Finding the strain along [100] under uniaxial stress at which Si2N2O (Cmc2_1) reaches a given transverse strain

At which strain along [100] under uniaxial stress would the transverse strain of Si2N2O (Cmc2_1) come to -0.54 %, within 0.05 %? This was determined by LDA calculations in VASP 6.6.1. The set of settings at which runs could be made was restricted to -2.4, -1.2, +1.2 and +2.4 %.

At -1.2 %, the first run gave 0.25 %.

Because a crystal that is stretched in one direction usually shrinks across it, a result that was too high indicated which side to search next. The workflow ran +1.2 % and obtained -0.27 %.

Following a straight line through the last two points, the target was expected at about +2.4 %. The next run, at +2.4 %, gave -0.56 %.

This met the tolerance, and no further runs were needed. In total, three runs were made.